The question is which of 16 crystals that contain platinum has a Fermi velocity of 4.028 ×10⁵ m/s, within 0.300 ×10⁵ m/s. The Fermi velocity was calculated for one candidate at a time, with PBEsol in GPAW 26.7.0. The table below gives the volume per atom of the candidates, taken from earlier calculations.

| candidate | volume per atom (Å³) |
|---|---|
| TiTaZnPt (P4mm) | 15.6 |
| Al2CuPt (P3m1) | 14.5 |
| CoPt3 (Cu3Au type) | 14.1 |
| Al3Pt (C2/m) | 15.3 |
| TiNiPtRu (P4mm) | 13.6 |
| PdPtSi (I-4m2) | 15.2 |
| CuPt3 (P-6m2) | 14.3 |
| Co2Pt (CdI2 type) | 12.3 |
| AuPt (CsCl type) | 16.2 |
| Co3Pt (Cu3Au type) | 11.8 |
| ScNbPt2 (Amm2) | 16.8 |
| PtGe (P-6m2) | 18.2 |
| MnNiPt (P3m1) | 13.0 |
| LiCdPtSn (F-43m) | 17.2 |
| Pt2Si (I4/mmm) | 15.4 |
| CuPt (Amm2) | 14.2 |

For crystals that contain platinum, previous results indicate that the volume per atom and the Fermi velocity tend to rise together: where the volume per atom is larger, the Fermi velocity is mostly higher as well. This informs the order of candidates.

1. The first candidate is Al3Pt, with a calculated Fermi velocity of 8.034 ×10⁵ m/s.
2. That is too high, so the next candidate should have a smaller volume per atom: Co2Pt, at 12.3 Å³. It gave 4.134 ×10⁵ m/s.

With this result, the crystal sought has been found, after two runs.